Selecting from crystals that contain oxygen by minimum direct gap

The task was to identify, among 16 crystals that contain oxygen, a crystal with a minimum direct gap of 4.685 eV ± 0.100 eV. I calculated candidates one by one using MN15-L in VASP. Structural relaxation was done separately, with r2SCAN, before these runs.

Known mean atomic mass of the candidates:

```
candidate          structure  mean atomic mass (u)
KNbO3                    R-3                 36.00
LiNbO3                   R-3                 29.57
GeSnO4                  Pmmm                 42.56
BaGe2PbO6              Fm-3m                 58.58
ScAlO3                  R-3c                 23.99
NaNbO3                   R-3                 32.78
ZnSnO3                   R3c                 46.42
TiGeO4                  Pmmm                 30.75
Ta2PbBi2O9            I4/mmm                 80.79
PbTiO3      cubic perovskite                 60.61
BaO                rock salt                 76.66
Ba2LaTaO6              Fm-3m                 69.05
CaGe2PbO6              Fm-3m                 48.85
MgSO4                   Cmcm                 20.06
BaPb3O4                 I4mm                102.87
LaAlO3                  R-3c                 42.78
```

Among crystals that contain oxygen, earlier results indicate that a higher mean atomic mass usually comes with a smaller minimum direct gap. This tells me which candidate to try. Starting candidate: BaO, result 2.000 eV. The result is below the target. Next came KNbO3, with a lower mean atomic mass of 36.00 u, which gave 4.742 eV. With this result inside the tolerance, I have found the crystal, after two runs.